The aim is to find, among 12 sheets that contain scandium, a crystal whose minimum direct gap equals 1.172 eV to within 0.050 eV. Candidates are evaluated successively by r2SCAN calculations with the unnamed code. For each candidate, the mean nearest-neighbour distance has been determined in earlier calculations. These values are collected below.

```
candidate   mean nearest-neighbour distance (Å)
Sc3BiTe5Se                                 2.83
ScGeSbTe4                                  2.89
Sc2TeSeS                                   2.65
Sc2SnTe4                                   2.96
Sc2Sb4Te9                                  2.96
ScInSe3                                    2.66
Sc3AsTe5Se                                 2.75
ScTeCl                                     2.45
Sc6Te4Se4S                                 2.74
ScBiSb2Te6                                 2.96
ScBiSb2Se6                                 2.73
ScBiSb2S6                                  2.56
```

The choice of the next candidate is informed by earlier results for sheets that contain scandium, in which the minimum direct gap tends to be smaller where the mean nearest-neighbour distance is larger.

Calculation of the minimum direct gap of ScTeCl, the first candidate, gives 2.431 eV.

This result is too high, so a crystal with a larger mean nearest-neighbour distance is chosen next: Sc3BiTe5Se, with a mean nearest-neighbour distance of 2.83 Å. It gives 1.211 eV.

Its result meets the target of 1.172 eV, so this is the crystal that was looked for.